**Screening crystals of 5 elements by their formation energy**

This section shows how to search a set of 13 crystals of 5 elements for a formation energy of -0.7473 eV/atom, within 0.1000 eV/atom. The formation energy of each candidate is calculated in turn with PBEsol in VASP 6.6.1.

The table below gives the mean atomic mass of each candidate, which is known in advance.

| candidate | structure | mean atomic mass (u) |
|---|---|---|
| Al4GaIn2BN8 | Cm | 33.1 |
| Zr2HfTi4TaSi8 | Cm | 59.9 |
| NaTaNbAgO6 | R3 | 50.1 |
| Al7InSb3As2P3 | Pm | 57.0 |
| BaLaCuBO5 | P4bm | 47.8 |
| Zn2CdHg5Se4S4 | Amm2 | 105.6 |
| Ba4Zr2HfTiO12 | I4mm | 57.5 |
| Al3GaAg4Te4Se4 | C2 | 88.0 |
| SrTiSnPbO6 | P4mm | 55.7 |
| Al3Ga4InSb4As4 | Pm | 78.8 |
| Cs3NaIBrCl2 | P4/mmm | 87.4 |
| Cu4Hg2GeSnTe8 | Amm2 | 116.7 |
| Zn6Cd2TeSeS6 | Pm | 63.5 |

To choose among the candidates, we can draw on earlier results for crystals of 5 elements. In these, crystals with a higher mean atomic mass mostly have a higher formation energy.

The first candidate is SrTiSnPbO6, with a calculated formation energy of -2.3629 eV/atom. The result lies below the target. We therefore turn to Al3GaAg4Te4Se4, which has a higher mean atomic mass of 88.0 u, and obtain -0.3899 eV/atom. If we draw a straight line through the last two results, we expect the target near a mean atomic mass of 82.1 u. The closest remaining crystal is Al3Ga4InSb4As4 (78.8 u), which yields -0.1882 eV/atom. Contrary to the rule of thumb, Al3Ga4InSb4As4 moves the result away from the target. We should keep in mind that other factors besides the mean atomic mass play a part. We are above the target, so we look for a lower mean atomic mass. The choice falls on Zn6Cd2TeSeS6, with 63.5 u, which gives -0.6529 eV/atom. Since the value lies within the tolerance, this is the crystal we set out to find. In total the search required four runs.